## Picking a crystal by ionisation energy among films with (100) faces

In this exercise, the ionisation energy of 12 films with (100) faces is calculated one at a time with PBEsol in Quantum ESPRESSO 7.5 until one comes within 0.09 eV of 5.73 eV.

Before starting, look at the band gap of the candidates, which earlier calculations provide:

| candidate | crystal structure | film | band gap (eV) |
|---|---|---|---|
| YSc2InN4(100) | I4/mmm | 7.0 Å | 0.964 |
| AlIn2Cu3O6(100) | C2/m | 10.1 Å | 0.354 |
| Rb2S3(100) | Cmc2_1 | 11.0 Å | 1.377 |
| NaGeNO(100) | Pca2_1 | 14.0 Å | 2.341 |
| AlGa3O6(100) | – | 12 Å, Al at the surface | 2.567 |
| PbBrF(100) | P4/nmm | 10.4 Å | 2.781 |
| CsSrBr3(100) | Pnma | 16.8 Å | 4.119 |
| Si3Ge(100) | Fmm2 | 7.8 Å, H-capped | 1.208 |
| GaInSb2(100) | Pmn2_1 | 6.7 Å | 0.532 |
| Si3GeC2(100) | Imm2 | 9.4 Å | 0.509 |
| GaIn2P3(100) | Imm2 | 6.1 Å | 0.496 |
| MgSiO3(100) | C2/m | 15.5 Å | 3.308 |

Among films with (100) faces, earlier results show that a larger band gap mostly goes with a higher ionisation energy. We use this to choose the next candidate.

We start with AlGa3O6(100). Its ionisation energy comes out as 6.78 eV.

Since the result is too high, we pick a crystal with a smaller band gap, namely Si3Ge(100) (1.208 eV), and get 4.79 eV.

That is too low, so the next candidate should have a larger band gap: NaGeNO(100), with 2.341 eV. It gives 5.59 eV.

Here the search comes to an end without finding a suitable crystal. Based on the results and on the rule used to choose candidates, a band gap between 2.341 eV and 2.567 eV would be needed, but none of the untried candidates has one. For reference, the closest result was for NaGeNO(100), at 5.59 eV.